For Y2ScInN4 (C2/m), the strain along [001] under uniaxial stress is varied until the minimum direct gap comes within 0.01 eV of 1.30 eV, with each setting calculated in Quantum ESPRESSO 7.5 at the PBEsol level. The available settings are limited to -2.4, -1.2, 0, +1.2 and +2.4 %, and no runs are possible at other values.

At 0 %, a value of 1.37 eV is obtained in the first run. With the value too high and the direction unknown, the next run is placed at −2.4 %, where 1.30 eV is found. At −2.4 %, the calculated value of 1.30 eV is sufficiently close to the target, so no further runs are needed.